We sought the strain along [1-100] under uniaxial stress at which the mean nearest-neighbour distance of LiTaO3 (R3c) reaches 1.9465 Å, within 0.0004 Å, using PET-OMAD-S calculations in UPET 0.3.1. The accessible settings are restricted to -1, 0, +1 and +2 %.

At 0 %, the first calculation gave 1.9440 Å. So far the result is too low. It is known that stretching a crystal usually moves its atoms apart. The search therefore moves to +2 %. There the value is 1.9467 Å. This lies within the tolerance of the target value. No further runs are needed. An interpolation between the runs places the exact value of 1.9465 Å at about +1.85 %.